Finding a crystal with a set density among crystals that contain tantalum

We searched 9 crystals that contain tantalum for a density of 5.84 g/cm³ within 0.20 g/cm³, running r2SCAN in VASP 6.6.1 on one candidate at a time.

The table gives the mean atomic mass of each candidate, known in advance.

| candidate | mean atomic mass (u) |
|---|---|
| Ti2TaSi6 (C222) | 49 |
| TaAlCuAg (F-43m) | 95 |
| TiTaAl5W (P4/mmm) | 68 |
| HfTa2Nb2C5 (R-3m) | 79 |
| Ta2Cu3 (I4/mmm) | 111 |
| TiTaNb2N4 (P4mm) | 59 |
| TaMo2CN2 (P3m1) | 69 |
| NaLiTaNbO6 (R3) | 40 |
| Ta2NbGe6 (C222) | 99 |

Among crystals that contain tantalum, earlier results had shown that the density was mostly higher where the mean atomic mass was higher. We used this to pick candidates.

1. The density of Ta2NbGe6, the first candidate, was 10.23 g/cm³.
2. Since the result was too high, we chose TiTaNb2N4, with a lower mean atomic mass of 59 u. It gave 9.34 g/cm³.
3. The value exceeded the target, so we moved to a lower mean atomic mass and took NaLiTaNbO6 (40 u), which gave 5.86 g/cm³.

This was the crystal the search had been looking for, found after three runs.